This study addressed the pressure required for a lattice parameter a of 5.2758 Å in CdF2 (fluorite), within 0.0080 Å. The lattice parameter a was calculated with PBEsol using Quantum ESPRESSO 7.5. Only the settings 0, 4, 8 and 12 GPa were available for the calculations.

At 0 GPa, the initial run resulted in 5.3930 Å. Because pressure usually shortens the lattice parameters and the last result was too high, the search proceeded to 4 GPa. This run gave 5.3324 Å. Drawing a straight line through the last two points gave an estimate of about 7.7 GPa. The nearest available setting was 8 GPa, which gave 5.2808 Å. The target of 5.2758 Å was thus met within the tolerance, and no further runs were made.